The question is which strain along [010] under uniaxial stress gives TaMo5N6 (C2/m) a uniaxial stress of -5.9 GPa, to within 1.0 GPa, and it is answered by PBEsol calculations in VASP. Calculations are available only at -2.4, -1.2, +1.2 and +2.4 %, so the answer has to be chosen from among these settings.

Starting at -2.4 %, the result is -12.6 GPa. The result up to now is too low. It is known that more stretching needs more tensile stress, so the setting should be changed in that sense, and we therefore try -1.2 %, obtaining -5.9 GPa. The result agrees with -5.9 GPa to within the tolerance, and no further runs are needed.